Biaxial strain in the (001) plane as a control parameter for the minimum direct gap of SnSiO4 (Cmmm)

For SnSiO4 (Cmmm), the biaxial strain in the (001) plane is sought at which the minimum direct gap comes to 1.227 eV, with a tolerance of 0.020 eV. The runs are PBE+D3 calculations performed in CP2K. Only the settings 0, +1, +2 and +3 % are accessible to the calculations.

Starting at +2 %, the calculation returns 1.344 eV. The first result lies above the target, but the direction in which to proceed cannot be inferred from one run. At 0 %, the value is 1.633 eV. A straight line through the last two runs reaches the target at about +2.8 %. The nearest available setting, +3 %, gives 1.221 eV. This value meets the target of 1.227 eV within the tolerance, and no further run is needed.